To determine at which pressure the density of GaB2PN2 (P3m1) comes to 4.36 g/cm³ (within 0.02 g/cm³), we performed a series of PET-OMat-S calculations with UPET 0.3.1. Runs can be carried out only at 0, 5, 10 and 15 GPa, with no intermediate settings.

The search starts at 0 GPa with a result of 4.21 g/cm³. With the current value too low, the choice of the next setting follows from the fact that pressure raises the density. Accordingly, 5 GPa is calculated next and yields 4.32 g/cm³.

This moves toward the target without reaching it, and the next run, further on at 15 GPa, yields 4.52 g/cm³. The target thus lies between the results at 5 GPa and 15 GPa, so the next run was made at 10 GPa, between the two, giving 4.43 g/cm³. The target of 4.36 g/cm³ lies between the results for the neighbouring settings 5 GPa and 10 GPa, but neither result is within the tolerance. The closer of the two is 5 GPa, with 4.32 g/cm³, and a straight line between the two results reaches the target at about 6.8 GPa.